The question addressed is which of 12 crystals that contain magnesium has a minimum direct gap of 2.41 eV, within 0.08 eV. The minimum direct gap is calculated one candidate at a time with r2SCAN in the unnamed code. Relaxation of the crystal structures was carried out earlier with PBE.

Known values of the mean atomic mass are available for every candidate, as listed here.

```
candidate   structure  mean atomic mass (u)
Na6MgO4        P6_3mc                 20.57
MgZn2O3         P-3m1                 33.84
Mg3CdO4          P3m1                 31.17
Mg2ZnHgO4        Amm2                 47.32
Sr2MgMoO6       Fm-3m                 39.15
MgCd3O4            Cm                 53.19
MgZn3O4            Cm                 35.56
Mg2ZnGeO4        Amm2                 31.33
Mg2ZrTiS6          R3                 38.01
CaMg2HgO4         R3m                 44.16
MgZn4CdO6        P3m1                 41.19
MgZnSiGeO6         R3                 28.64
```

Earlier results for crystals that contain magnesium show that those with a higher mean atomic mass mostly have a smaller minimum direct gap. This trend is used to guide the choice of candidates.

A first calculation was made for Na6MgO4, giving 2.66 eV.

That is too high, so the next candidate should have a higher mean atomic mass: MgZnSiGeO6, with a mean atomic mass of 28.64 u. It gives 4.14 eV.

With MgZnSiGeO6, the result moved in the wrong direction, contrary to the rule of thumb. The mean atomic mass alone is evidently not decisive, and the search was carried on. Since the result was too high, CaMg2HgO4 was chosen next for its higher mean atomic mass of 44.16 u. A value of 1.73 eV was obtained.

The linear estimate based on the last two results is a mean atomic mass of about 39.78 u. Since Sr2MgMoO6, with 39.15 u, comes nearest among the remaining candidates, it was chosen, and 2.43 eV was found.

Since this crystal meets the target, it is taken as the result of the search, which required four runs.